# Search among crystals with the zinc-blende structure for a target maximum zone-centre phonon frequency without LO shift

A crystal with a maximum zone-centre phonon frequency without LO shift of 275.4 cm⁻¹, within 20.0 cm⁻¹, is sought among 12 crystals with the zinc-blende structure. One candidate at a time is calculated with rSCAN in GPAW.

For each candidate, the mean nearest-neighbour distance has been calculated before. These values are summarised in the table that follows.

| candidate | mean nearest-neighbour distance (Å) |
|---|---|
| InP | 2.55 |
| BAs | 2.07 |
| ZnSe | 2.45 |
| InN | 2.16 |
| PtGe | 2.41 |
| SiC | 1.89 |
| AlSb | 2.67 |
| CdSe | 2.65 |
| CdS | 2.54 |
| GaAs | 2.46 |
| GePb | 2.75 |
| CdTe | 2.83 |

Earlier results are available for crystals with the zinc-blende structure. They show that the maximum zone-centre phonon frequency without LO shift mostly falls as the mean nearest-neighbour distance rises, so a larger mean nearest-neighbour distance points to a lower maximum zone-centre phonon frequency without LO shift. This guides the selection. Starting with CdSe, the result is 163.4 cm⁻¹. This result is too low, so the next candidate should have a smaller mean nearest-neighbour distance. It is GaAs, with a mean nearest-neighbour distance of 2.46 Å, and gives 271.8 cm⁻¹. This crystal is the one that was sought. Its value matches the target of 275.4 cm⁻¹ within the tolerance.